Selection of a crystal by Young's modulus from crystals of space group I-4m2

This search runs through 10 crystals of space group I-4m2 one at a time, calculating the Young's modulus with PBE in VASP, until one gives 64 GPa within 6 GPa.

From earlier calculations, the mean nearest-neighbour distance is known for each candidate. The values are:

| candidate | mean nearest-neighbour distance (Å) |
|---|---|
| CsRbK2I2Br2 | 3.498 |
| MgZn2SeS2 | 2.411 |
| Mg5Te2SeS2 | 2.599 |
| TiSi2C3 | 1.926 |
| Zn5Te3Se2 | 2.578 |
| ZrHfO4 | 2.075 |
| In3AsP2 | 2.603 |
| ZrHfTiSiO8 | 1.794 |
| Zr2SiSnO8 | 1.857 |
| Zn5TeS4 | 2.403 |

The choice of the next candidate follows a trend from earlier results for crystals of space group I-4m2: where the mean nearest-neighbour distance is larger, the Young's modulus is mostly lower.

Run 1: ZrHfO4, with a Young's modulus of 124 GPa. This is too high, so the next candidate has a larger mean nearest-neighbour distance: Zn5Te3Se2, with 2.578 Å. It gives 61 GPa. The crystal meets the criterion, so no further candidate is needed. Total: two runs.